Finding the biaxial strain in the (0001) plane that gives Si3Ge3N8 (R3) a chosen minimum direct gap

Using GPAW with PBE, we search for the biaxial strain in the (0001) plane at which Si3Ge3N8 (R3) reaches a minimum direct gap of 2.97 eV, within 0.02 eV. Calculations are available only at the following settings: -1, -0.5, 0, +0.5 and +1 %.

The first run, at +0.5 %, gives 2.81 eV. This is too low, and a single run does not show which way to go. So a second run is made at 0 %. It gives 2.92 eV. Since the last step helped but did not go far enough, the next run is at -1 %. It gives 3.07 eV. If we draw a straight line through the last two results, it meets the target near -0.33 %. We run at -0.5 %, the closest setting available, and obtain 3.00 eV. No available setting meets the target. The neighbouring settings -0.5 % and 0 % give results on either side of 2.97 eV, yet both fall outside the tolerance. The nearest is -0.5 %, with 3.00 eV, and linear interpolation between the two places the target at about -0.31 %.

The table below lists all of these runs in the order in which they were made.

| strain (%) | minimum direct gap (eV) |
|---|---|
| 0.5 | 2.81 |
| 0 | 2.92 |
| -1 | 3.07 |
| -0.5 | 3.00 |